Suppose we need the transverse strain of BaZr2PbO6 (P4/mmm) to be -0.413 %, within 0.040 %. We find the strain along [100] under uniaxial stress that achieves this by calculating with PBEsol in VASP 6.6.1 at one setting after another. Runs were not possible at arbitrary settings. We could use -2, -1, +1 and +2 % and no others.

The first run, at +1 %, gives -0.214 %. The result so far is too high. Since a crystal that is stretched in one direction usually shrinks across it, the next setting should lie on the side that corrects this, so we ran +2 %, which gave -0.420 %. This result meets the target within the tolerance, so we stopped the search at this point. Interpolated between the runs we have, a value of exactly -0.413 % lies at about +1.97 %.